PdO2 (rutile): search over pressure for a target lattice parameter a

Task: find the pressure at which the lattice parameter a of PdO2 (rutile) reached 4.5322 Å, within 0.0040 Å. Calculations were run with PBE in VASP. We could run the calculations at 0, 2, 4 and 8 GPa, and at no other settings.

The series began at 0 GPa, with a result of 4.5688 Å.
Result too high. Because pressure usually shortens the lattice parameters, the search moved to 4 GPa, which returned 4.5305 Å.
The result lay within the tolerance, so the search stopped there.